Which of 8 crystals of space group P3m1 has a band gap of 2.63 eV, within 0.06 eV? We calculate the band gap with mBJ in VASP 6.6.1, one candidate at a time. HSE06 provides the relaxed crystal structures that these calculations start from. Each candidate comes with a known mean atomic mass, as listed below:

```
candidate,mean atomic mass (u)
ZnS,48.7
Rb2KNb3O9,42.2
SiC,20.0
AgGaS2,60.4
AlGaAg2S4,55.1
MgS,28.2
CdS,72.2
AlAgS2,49.7
```

Earlier results for crystals of space group P3m1 guide the search. In these crystals, the band gap is mostly smaller when the mean atomic mass is higher.

A first calculation for MgS yields 5.06 eV. Since the value is too high, we choose CdS, with a higher mean atomic mass of 72.2 u. The calculation gives 2.61 eV. The crystal thus fulfils the condition, and the search ends after two runs.